This search looks for the strain along [11-20] under uniaxial stress that brings the transverse strain of Ti2NbMoS8 (P-6m2) to 0.43 % within 0.04 %, using VASP with PBE+D3(BJ). Only the following settings are available for runs: -1.6, -0.8, +0.8 and +1.6 %.

The first run, at −0.8 %, gives 0.22 %. We know that a crystal that is stretched in one direction usually shrinks across it. With the current value too low, the workflow steps to −1.6 % and obtains 0.43 %. This meets the target within the tolerance. The search took two runs in total.